Screening crystals of two elements for a target product of resistivity and mean free path

Task: find which of 12 crystals of two elements has a product of resistivity and mean free path of 15.7 ×10⁻¹⁶ Ω m², within 0.3 ×10⁻¹⁶ Ω m². The product of resistivity and mean free path is calculated for one candidate at a time with PBEsol in VASP.

Each candidate's volume per atom, as obtained in earlier calculations, is given here.

| candidate | structure | volume per atom (Å³) |
|---|---|---|
| TaMo | P4/mmm | 16.4 |
| Ni2B | I4/mcm | 8.5 |
| HfTi | P-3m1 | 19.2 |
| AuPd3 | Cu3Au type | 15.1 |
| MgPb | NiAs type | 27.5 |
| Zr3Mo2 | R-3m | 19.0 |
| MgCd5 | P-62m | 20.7 |
| NiPd | WC type | 12.8 |
| Li2Ag | P6/mmm | 15.6 |
| NbIr3 | Cu3Au type | 14.6 |
| LaAl2 | cubic Laves | 21.8 |
| TiAu | P4/nmm | 16.4 |

Within crystals of two elements, candidates with a larger volume per atom have mostly shown a larger product of resistivity and mean free path in earlier results, which directs the selection.

Ni2B comes first and gives 7.8 ×10⁻¹⁶ Ω m².

Since the value is too low, the next candidate is HfTi, whose volume per atom is larger (19.2 Å³). Result: 14.1 ×10⁻¹⁶ Ω m².

A straight line through the last two results puts the target at a volume per atom of about 21.9 Å³. Of the remaining candidates, LaAl2 comes nearest (21.8 Å³) and gives 15.6 ×10⁻¹⁶ Ω m².

This is the crystal being looked for. The search ends after three runs.